The biaxial strain in the (10-10) plane required for AlSb (wurtzite) to have a density of 4.49 g/cm³, within a tolerance of 0.01 g/cm³, is found through a series of LDA calculations in CP2K 2026.2. Runs can be carried out at -2.25, -1.5, -0.75 and 0 %, and at no other setting.

At 0 %, the initial run gives 4.35 g/cm³. Physical reasoning fixes the next step. The present value is too low, and stretching a crystal usually lowers its density, so the search continues with -0.75 %, giving 4.40 g/cm³. Following a straight line through the two latest results leads to about -2.10 %. The nearest setting, -2.25 %, produces 4.49 g/cm³. The target of 4.49 g/cm³ is thereby met within the tolerance, and the search ends after three runs.